Search among 14 films with (11-20) faces for an ionisation energy of 6.87 eV, tolerance 0.07 eV. Method: SCAN in VASP, one candidate per run. Geometry relaxation was done with a different method, PBE, before these calculations. Band gap for each candidate, known from earlier calculations:

\begin{tabular}{lrrr}
\hline
candidate & crystal structure & film & band gap (eV) \\
\hline
Cd5Te4S(11-20) & R3m & 6.9 Å & 1.7 \\
BN(11-20) & wurtzite & 5.1 Å & 4.5 \\
Al2SbAs(11-20) & R3m & 4.2 Å & 1.9 \\
CdS(11-20) & wurtzite & 10.5 Å & 2.1 \\
Al2In3As4P(11-20) & R3m & 8.4 Å & 1.4 \\
GaInAsP(11-20) & R3m & 10.3 Å & 1.2 \\
Al2InAs3(11-20) & P3m1 & 8.3 Å & 1.4 \\
RhAgO2(11-20) & R-3m & 6.2 Å & 0.4 \\
Mg2ZnCdO4(11-20) & P3m1 & 6.7 Å & 1.9 \\
LaLu2YO6(11-20) & – & 8 Å, Y at the surface & 3.1 \\
MgZnSeS(11-20) & P3m1 & 8.1 Å & 3.1 \\
Mg3Bi2(11-20) & P-3m1 & 4.7 Å & 1.1 \\
Sc3AlN4(11-20) & R-3m & 6.3 Å & 1.5 \\
Mg4TeSe3(11-20) & R3m & 4.3 Å & 3.4 \\
\hline
\end{tabular}

In earlier results for films with (11-20) faces, band gap and ionisation energy mostly rise together. A larger band gap points to a higher ionisation energy. The next candidate is picked on that basis.

First candidate: MgZnSeS(11-20). Its ionisation energy is 6.40 eV. Too low. Next is a crystal with a larger band gap: Mg4TeSe3(11-20), at 3.4 eV. It gives 6.41 eV. Too low, so we look for a larger band gap. BN(11-20) has 4.5 eV. It gives 6.86 eV. That matches the target of 6.87 eV. This is the crystal sought.